The aim is to find which of 13 crystals of space group P-3m1 has a minimum direct gap of 3.2 eV, to within 0.2 eV. The minimum direct gap is calculated for one candidate at a time with G0W0@PBE in VASP. The geometries used here are not relaxed with the same method as the properties. They come from an earlier relaxation with PBE+D3(BJ).

The search is guided by the mean atomic mass, which is already known for all candidates:

| candidate | mean atomic mass (u) |
|---|---|
| Al2SeS | 41.2 |
| HfSb2H2O6 | 47.3 |
| GaInSe2 | 85.6 |
| NiO2 | 30.2 |
| Al2InN3 | 35.1 |
| HfSn2S6 | 67.6 |
| Al2S3 | 30.0 |
| Ga2SeS | 62.6 |
| Li2MgO2 | 14.0 |
| MgH2O2 | 11.7 |
| CdH2O2 | 29.3 |
| WSeS | 98.3 |
| HfSnSe4 | 102.2 |

Earlier results for crystals of space group P-3m1 show that those with a higher mean atomic mass mostly have a smaller minimum direct gap, and this guides the choice of candidates. First to be calculated is Li2MgO2, with a minimum direct gap of 7.7 eV. The result lies above the target. The next choice, GaInSe2, has a higher mean atomic mass of 85.6 u and gives 1.2 eV. Drawing a straight line through the two latest results gives a mean atomic mass of about 63.6 u. Ga2SeS, with 62.6 u, is the nearest of those remaining and gives 2.2 eV. Linear estimate from the last two results: mean atomic mass about 39.6 u. Closest remaining candidate: Al2SeS, at 41.2 u. Result: 3.3 eV. With this the search is complete after four runs: this is the crystal required.